Search over number of layers for a target density of states near the Fermi level of CrTe2 (P-3m1)

For CrTe2 (P-3m1), the number of layers is varied until the density of states near the Fermi level is within 0.005 states/eV per atom of 0.537 states/eV per atom. All runs use rev-vdW-DF2 in VASP 6.6.1. Calculations are available only at 1, 2, 3 and 5 layers.

Run 1: 2 layers, result 0.615 states/eV per atom.

This is too high. A single run does not show which direction lowers the value, so a second run is made at 5 layers. It gives 0.538 states/eV per atom. That lies within the tolerance, so no further runs are made.